Goal: find among 10 crystals of space group P6_222 a crystal whose mean nearest-neighbour distance is 2.4633 Å, within 0.0500 Å. Each candidate was calculated separately with PBEsol in Quantum ESPRESSO.

We used the known mean atomic mass of the candidates, listed here.

```
candidate,mean atomic mass (u)
CaSeO4,30.5
VSn2,96.1
TaGe2,108.7
MgF2,20.8
VGa2,63.5
CO2,14.7
BeF2,15.7
CrSi2,36.1
VPb2,155.1
MoSi2,50.7
```

Earlier results for crystals of space group P6_222 showed that those with a higher mean atomic mass mostly have a larger mean nearest-neighbour distance. This guided the choice of candidates.

For VSn2, the first candidate, the result was 2.8502 Å. Since the result was too high, we chose MoSi2, with a lower mean atomic mass (50.7 u). Its result was 2.5502 Å. A straight line through the last two results put the target at a mean atomic mass of about 37.5 u. The nearest remaining candidate was CrSi2 (36.1 u), which gave 2.4530 Å. This was the crystal we were looking for, so the search ended after three runs.